The search determines the strain along [0001] under uniaxial stress at which the minimum direct gap of Zn5Se2S3 (R3m) reaches 1.428 eV to within 0.006 eV, using PBEsol calculations in Quantum ESPRESSO 7.5. The computed data cover only the settings -2.25, -1.5, -0.75 and 0 %.

The search starts at -2.25 %, with 1.506 eV.

The next run uses -1.5 % and gives 1.470 eV. It lies on the only remaining side, because the first run, at an extreme setting, was too high.

A straight line through the last two runs reaches the target at about -0.62 %, and the nearest available setting, -0.75 %, gives 1.430 eV.

This meets the target within the tolerance and concludes the search.